Among 10 crystals that contain gallium, one with a band gap of 2.474 eV within 0.100 eV is sought. Each candidate is calculated separately using LDA in SIESTA. Before the calculations, the structures were relaxed using PBEsol. The mean atomic mass of each candidate is already known and is listed below.

```
candidate,structure,mean atomic mass (u)
Ga3Ni2Ru,P-3m1,71.27
AlGa6As7,R3m,69.27
ScGa2InN4,P3m1,44.41
GaAg2BC2,P-6m2,53.38
GaIn4As2P3,Cm,77.18
ScGaInN3,P3m1,45.25
Ti12GaIn2Sn,P-6m2,62.03
AlGa2N3,P3m1,34.74
Sc3GaO6,R3,30.06
GaBSbN,P3m1,54.08
```

Among crystals that contain gallium, a higher mean atomic mass has mostly gone together with a smaller band gap in earlier results, and the choice was made accordingly. For the first candidate, Ti12GaIn2Sn, the result is 0.000 eV. Since the value is too low, the next candidate should have a lower mean atomic mass. Sc3GaO6 (30.06 u) is chosen and gives 4.205 eV. From the last two results, a linear estimate gives roughly 43.22 u for the mean atomic mass. The candidate left that comes nearest is ScGa2InN4 (44.41 u). It gives 1.228 eV. A straight line through the last two results puts the target at a mean atomic mass of about 38.40 u. Of the candidates left, AlGa2N3 comes nearest, with 34.74 u, and it gives 2.476 eV. The result matches the target of 2.474 eV, so this is the crystal sought. The search took four runs.